Which of 13 crystals that contain arsenic has an elastic constant C44 of 19.5 GPa, within 1.0 GPa? To find out, we run GFN1-xTB calculations in tblite 0.8.0, one candidate per run.

Earlier calculations have the mean nearest-neighbour distance for all the candidates, listed below.

| candidate | structure | mean nearest-neighbour distance (Å) |
|---|---|---|
| Ga7As2P5 | R3m | 2.45 |
| AlGa4InAs6 | P3m1 | 2.47 |
| Al2InAsP2 | I-4m2 | 2.41 |
| Al4As3P | P3m1 | 2.40 |
| Ga2In5As3P4 | R3m | 2.52 |
| Ga3BAs4 | P-43m | 2.29 |
| Al3AsP2 | P3m1 | 2.39 |
| Ga3AsP2 | P3m1 | 2.45 |
| In3AsP2 | P3m1 | 2.59 |
| AlB3AsP3 | P3m1 | 2.06 |
| Ga4InAs5 | R3m | 2.48 |
| Ga3AlAs4 | P3m1 | 2.47 |
| Al2GaAsP2 | I-4m2 | 2.40 |

Earlier results for crystals that contain arsenic show that those with a larger mean nearest-neighbour distance mostly have a lower elastic constant C44, so we use that to choose. We start with AlB3AsP3, whose elastic constant C44 comes out as 56.3 GPa. That is too high, so a crystal with a larger mean nearest-neighbour distance comes next: AlGa4InAs6, with a mean nearest-neighbour distance of 2.47 Å. It gives 19.2 GPa. This is the crystal that meets 19.5 GPa, and we stop.